Target minimum direct gap in crystals of space group Cm

Candidates: 10 crystals of space group Cm. Target minimum direct gap 1.31 eV ± 0.04 eV. One calculation per candidate, PBE+D3(BJ), CP2K 2026.2.

Formation energy for each candidate, from earlier calculations:

```
candidate,formation energy (eV/atom)
Ga3TeSe2,-0.49
MgZn2CdS4,-0.98
AlAuBr2Cl2,-0.92
MgZn2CdTe4,-0.55
Ga8Se7S,-0.61
MgZn2CdO4,-1.59
MgZn2CdSe4,-0.75
Al4SbAs2P,-0.34
Ga5SbAs3P,-0.28
GaIn5Se6,-0.47
```

The choice of candidates relies on earlier results for crystals of space group Cm, in which a higher formation energy has mostly come with a smaller minimum direct gap.

Start with Ga8Se7S: 0.80 eV.

Below target, so lower formation energy next: MgZn2CdS4, formation energy -0.98 eV/atom, gives 1.92 eV.

Linear estimate puts the formation energy at about -0.78 eV/atom, so MgZn2CdSe4 (-0.75 eV/atom) is next. It gives 1.19 eV.

Estimate by straight line: formation energy ≈ -0.79 eV/atom. Next AlAuBr2Cl2 (-0.92 eV/atom): 1.29 eV.

This crystal fits. No further candidates checked.